Which of 14 crystals of three elements has a band gap of 1.301 eV, within 0.100 eV? Candidates are calculated one at a time with RPBE in GPAW 26.7.0. The structures were not relaxed with the method used here but with PBEsol.

For all candidates, the mean atomic mass is known in advance, as listed below.

| candidate | mean atomic mass (u) |
|---|---|
| HfMo2N3 (P-6m2) | 69 |
| AlIn2N3 (P3m1) | 50 |
| Hf3TiO8 (Cmmm) | 59 |
| CeAg2Si2 (I4/mmm) | 82 |
| AlGa2N3 (P6_3mc) | 35 |
| InNiAu (P6_3/mmc) | 123 |
| Si3GeO8 (P321) | 24 |
| WSnO4 (I4_1md) | 61 |
| Al6PN5 (P3m1) | 22 |
| CoNi2Pd3 (Amm2) | 83 |
| GaAuSn (I4mm) | 128 |
| Nb2SnO6 (R3) | 45 |
| Al3Ga2P5 (Imm2) | 38 |
| In2AsP (R3m) | 84 |

Earlier results for crystals of three elements show that those with a higher mean atomic mass mostly have a smaller band gap. This guides the choice among the candidates.

The first candidate is AlIn2N3, with a band gap of 0.381 eV. The value lies below the target. The next choice is Si3GeO8, with a lower mean atomic mass of 24 u. It gives 4.042 eV. A straight line through the last two results puts the target at a mean atomic mass of about 43 u. Of the remaining candidates, Nb2SnO6 comes nearest, with 45 u. It gives 2.191 eV. By the search rule and the results so far, the wanted crystal should have a mean atomic mass from 45 u to 50 u. Among the untried candidates, none has a mean atomic mass in this range. The search therefore ends here. The closest result is 2.191 eV, obtained for Nb2SnO6.